## Search among crystals of space group P4/mmm for a prescribed Debye temperature

Which of 15 crystals of space group P4/mmm has a Debye temperature of 440.2 K within 10.0 K? To answer this, the Debye temperature was calculated candidate by candidate using MACE-MPA-0 in MACE 0.3.16. The mean atomic mass of each candidate, known beforehand, is listed below.

```
candidate,mean atomic mass (u)
HfTaSiC,100
RbLaSn2O6,56
Al2Co,38
Ni6PtSn,83
TaNbMo6,106
LaMgNO,48
Sr2GePbO6,55
KLaRu2O6,48
ZrNbRu2,97
Zn2AgAu,109
Al3Ag,47
AlCuPt6,158
Ba2HfTiO6,60
Ti5Cu3,54
Y3Zn2Pd,84
```

For crystals of space group P4/mmm, earlier results indicate that the Debye temperature tends to be lower when the mean atomic mass is higher. This was used to select the next candidate.

The first candidate is Ti5Cu3, with a Debye temperature of 376.8 K.

Since the value falls short of the target, Al2Co was taken next because of its lower mean atomic mass of 38 u. The result is 569.5 K.

The value lies above the target. LaMgNO, whose mean atomic mass is higher at 48 u, was calculated next and gives 444.1 K.

The result matches the target of 440.2 K within the tolerance, so this is the crystal sought.